At which biaxial strain in the (001) plane does the density of SrZrO3 (I4/mcm) reach 5.131 g/cm³, within 0.020 g/cm³? I answer this with rigid-ion Morse calculations in LAMMPS. Only the settings -2.4, -1.2, 0, +1.2 and +2.4 % can be calculated here.

Starting at 0 %, I get 5.336 g/cm³. So far the result is too high, and stretching a crystal usually lowers its density. I therefore tried +2.4 % next and got 5.134 g/cm³. This falls within the tolerance, so I ended the search.